## Maximum zone-centre phonon frequency without LO shift across crystals that contain molybdenum: a search for a target value

Among 9 crystals that contain molybdenum, we look for a maximum zone-centre phonon frequency without LO shift of 624 cm⁻¹ within 30 cm⁻¹, computing each candidate with PET-MAD-S 1.6 in UPET.

The following table gives the known mean atomic mass of each candidate:

| candidate | structure | mean atomic mass (u) |
|---|---|---|
| GaMo2 | P6_3/mmc | 87.2 |
| TiTaMoSi6 | P2 | 54.8 |
| Sr2WMoO8 | I-4 | 48.6 |
| Ti3Al4Mo3 | Amm2 | 53.9 |
| MoO3 | ReO3 type | 36.0 |
| MoTeO6 | Cmcm | 39.9 |
| NbWMo2 | Heusler | 117.2 |
| Ta2GaMo | Heusler | 131.9 |
| TaWMo2As4 | Pmm2 | 107.0 |

Among crystals that contain molybdenum, a higher mean atomic mass has mostly gone together with a lower maximum zone-centre phonon frequency without LO shift in earlier results, and the search makes use of this.

The first candidate is Ti3Al4Mo3, and its maximum zone-centre phonon frequency without LO shift comes out as 515 cm⁻¹.

The result lies below the target. We move to a lower mean atomic mass and choose MoTeO6 (39.9 u), which yields 1008 cm⁻¹.

A straight line through the last two results puts the target at a mean atomic mass of about 50.8 u. Among the remaining candidates Sr2WMoO8 comes nearest (48.6 u), and it gives 912 cm⁻¹.

The search ends here without a match. The results so far and the search rule place the wanted mean atomic mass between 48.6 u and 53.9 u, but none of the untried candidates falls in that range. The closest value comes from Ti3Al4Mo3, at 515 cm⁻¹.